**The ionisation energy of sheets that contain bromine and selection of a candidate with the target value**

A crystal with an ionisation energy of 6.8 eV, within 0.1 eV, was searched for among 11 sheets that contain bromine. To this end, the ionisation energy was computed with GPAW 26.7.0, using HSE06@PBE, for one candidate at a time. The crystal structures had been relaxed beforehand with PBE+D3(BJ).

Values of the band gap are available from earlier calculations for all candidates and are collected in the following table.

```
candidate            form  band gap (eV)
AuBr         single layer          2.863
NbAlBr2N2    single layer          2.425
AlBr3            2 layers          5.019
HfBrN            3 layers          3.331
Re3Te2Se2Br      2 layers          1.294
ZnSnBr6      single layer          3.101
MgBr2            3 layers          5.801
CaCdBr4      single layer          4.524
ZnCdBr4      single layer          4.465
ZnGeBr6          2 layers          2.425
CaHBr            3 layers          5.484
```

The choice of the next candidate was based on earlier results for sheets that contain bromine, according to which a larger band gap is mostly accompanied by a higher ionisation energy.

1. The first candidate was AlBr3, for which an ionisation energy of 7.8 eV was obtained.
2. The value being above the target, the next candidate was HfBrN, which has a smaller band gap (3.331 eV). It gave 6.8 eV.

Since this result lies within the tolerance, the search was concluded with this crystal.